The pressure at which B2SbP (P-4m2) reaches a chosen lattice parameter c

The target is a lattice parameter c of 4.8529 Å for B2SbP (P-4m2), with a tolerance of 0.0050 Å, and the setting to be varied is the pressure. The calculations are done with PET-OMat-S in UPET. For this question, the available settings are 0, 2, 4, 6 and 8 GPa. Runs at any setting in between cannot be made.

At 2 GPa, the first run gives a value of 4.8983 Å. So far the value is too high. Since pressure usually shortens the lattice parameters, the next setting should lie on the side that corrects this, and 6 GPa was chosen. It gave 4.8522 Å. The value now agrees with the target of 4.8529 Å within the tolerance, and the search is complete after two runs.